### Finding the pressure that gives LaZn (CsCl type) a chosen Fermi velocity

At which pressure does the Fermi velocity of LaZn (CsCl type) reach 4.837 ×10⁵ m/s, within 0.040 ×10⁵ m/s? Calculations with LDA in Quantum ESPRESSO answer this. Calculations are available only at 0, 2, 4 and 6 GPa.

The search starts at 0 GPa, which gives 4.531 ×10⁵ m/s.

Too low at the end of the range: the first run leaves only one side to search. Running 4 GPa next gives 4.911 ×10⁵ m/s.

The target lies between the results at 0 GPa and 4 GPa, so the next run is at 2 GPa, between them. It gives 4.732 ×10⁵ m/s.

No setting meets the target of 4.837 ×10⁵ m/s. It lies between the results for 2 GPa and 4 GPa, and the closer of these is 4 GPa with 4.911 ×10⁵ m/s. Linear interpolation places the target near 3.2 GPa.

All runs described above are collected here in order.

| pressure (GPa) | mean Fermi velocity (×10⁵ m/s) |
|---|---|
| 0 | 4.531 |
| 4 | 4.911 |
| 2 | 4.732 |